### Share of Ag replaced by Cu needed to reach a target volume per atom for BaAg2O2 (I4_1/amd)

Goal: find the share of Ag replaced by Cu at which BaAg2O2 (I4_1/amd) has a volume per atom of 17.04 Å³ within 0.10 Å³, using SevenNet-0 calculations in SevenNet. Runs are possible only at 0, 25, 50, 75 and 100 %.

With 50 % as the starting point, the value is 18.35 Å³. One point cannot show which way lowers the value, so a second run is made at 25 %: 18.98 Å³. On the other side, at 75 %, the value is 17.73 Å³, after the last step went the wrong way. Since the last step fell short, the next run goes further, to 100 %, and gives 16.99 Å³. Target reached: 100 % gives 16.99 Å³, close enough to 17.04 Å³, after four runs in all.